For Lu2CoRhC2 (Pmmm), we search for the biaxial strain in the (100) plane that brings the density to 10.05 g/cm³, allowing a deviation of 0.03 g/cm³. All runs use PBEsol in VASP. Only the following settings are available for runs: -1.5, -0.75, 0, +0.75 and +1.5 %.

Starting at 0 %, we find 10.31 g/cm³.

The value so far is too high. Since stretching a crystal usually lowers its density, the next setting should be +0.75 %. The run at +0.75 % gives 10.19 g/cm³.

A straight line through the last two runs reaches the target at about +1.62 %. The nearest available setting is +1.5 %, which gives 10.06 g/cm³.

That is within the tolerance, and the search is complete.